**How a crystal with a target minimum direct gap is picked out from crystals of two elements**

The task is to find which of 14 crystals of two elements has a minimum direct gap of 2.36 eV, within 0.20 eV. For this, the minimum direct gap of one candidate after another is calculated with LDA, using GPAW. For the relaxation of the crystal structures, which was done before these calculations, PBE had been used. Before the search is started, the mean atomic mass is known for every candidate, as shown below.

```
candidate    structure  mean atomic mass (u)
Rb2As3            Fmmm                  79.1
ZnO           P4_2/mnm                  40.7
TiO2          P4_2/nmc                  26.6
Au2O3             Fdd2                  88.4
Nb2O5             Pbam                  38.0
SnO2                C2                  50.2
SiO2            Pna2_1                  20.0
LiO           P6_3/mmc                  11.5
ZnSe       zinc blende                  72.2
Si5Ge3            P3m1                  44.8
GeO2              Pa-3                  34.9
Si3Ge5            P3m1                  55.9
Si3N4            I-43d                  20.0
SiO2            P3_121                  20.0
```

In earlier results for crystals of two elements, crystals with a higher mean atomic mass mostly showed a smaller minimum direct gap. Candidates are therefore picked with this trend in mind. To begin with, the minimum direct gap of Rb2As3 is calculated. It is 0.26 eV. The value is too low. The next candidate is therefore SnO2, whose mean atomic mass of 50.2 u is lower, and 2.14 eV is found for it. By a linear estimate through the last two points, a mean atomic mass of about 46.8 u would be needed. Of the candidates not yet calculated, Si5Ge3 comes nearest, at 44.8 u, and its result is 0.31 eV. The result for Si5Ge3 has moved away from the target, against the rule of thumb. So mean atomic mass is not all that counts, and the search is continued. A lower mean atomic mass should bring the value up, so SiO2 (Pna2_1) is chosen, with 20.0 u. Its result is 5.46 eV. If a straight line is drawn through the last two results, the target is expected at a mean atomic mass of about 34.9 u. The closest candidate left is GeO2 (34.9 u), for which 0.55 eV is obtained. A straight line through the last two results puts the target at a mean atomic mass of about 29.4 u. Of the remaining candidates, TiO2 comes nearest, with 26.6 u, and gives 2.47 eV. The crystal that was sought has thus been found.